We look for the pressure at which CrFe4SiB2 (I4/mcm) has a net spin moment per atom of 0.712 μB, within 0.007 μB, using PBEsol calculations in GPAW. Calculations are available only at the following settings: 0, 2.5, 5 and 10 GPa.

Starting at 0 GPa, the run gives 0.737 μB. Starting at an extreme setting gave a value above the target. The remaining candidates therefore all lie on one side, and 5 GPa is tried next. The result is 0.673 μB. From the last two runs, a linear estimate gives about 2.0 GPa. The closest available setting, 2.5 GPa, yields 0.709 μB. This lies within the tolerance of the target, so the search ends after three runs.